### A search of crystals that contain zinc for a given band gap

Among 9 crystals that contain zinc, one with a band gap of 1.226 eV, within 0.100 eV, is sought. Calculations use HSE06+D3(BJ) in VASP, one candidate per run. The calculations used structures previously relaxed with PBE.

Mean atomic mass is already known for each candidate:

| candidate | structure | mean atomic mass (u) |
|---|---|---|
| Ba2ZnBi2 | Ibam | 151.60 |
| Mg3Zn3P4 | P-43m | 39.30 |
| ZnCd2S3 | P3m1 | 64.40 |
| Mg3ZnO4 | C2/m | 25.29 |
| ZnBe3Se4 | P-43m | 51.04 |
| ZnCdTeSe | P3m1 | 96.09 |
| Zn2CdO3 | P3m1 | 48.53 |
| MgZn2Si3N6 | P31m | 26.95 |
| ZnGa2Te4 | I-42m | 102.18 |

In earlier results for crystals that contain zinc, the mean atomic mass and the band gap mostly move in opposite directions. A candidate with a higher mean atomic mass is therefore expected to have a smaller band gap.

First run: Mg3ZnO4, giving 4.811 eV. Ba2ZnBi2 follows, chosen for its higher mean atomic mass of 151.60 u. Result: 0.511 eV. The value is too low. ZnGa2Te4, whose mean atomic mass is lower at 102.18 u, gives 1.212 eV. That meets the target within the tolerance. This crystal is the one sought, and the search ends here.